At which strain along [001] under uniaxial stress does the volume per atom of TiPd3 (Cu3Au type) come to 14.439 Å³, within 0.007 Å³? We answer this with vdW-DF-cx calculations in SIESTA 5.4.2. The available settings are -1.6, -0.8, 0, +0.8 and +1.6 %. No others can be used.

First run: at 0 %, the value is 14.500 Å³.

The value so far is too high. We know that stretching a crystal usually gives it more volume. The next setting is therefore -0.8 %. It gives 14.467 Å³.

The linear estimate from the last two runs is about -1.48 %. We run the nearest setting, -1.6 %. The result is 14.440 Å³.

The target of 14.439 Å³ is met within the tolerance. The search stops here.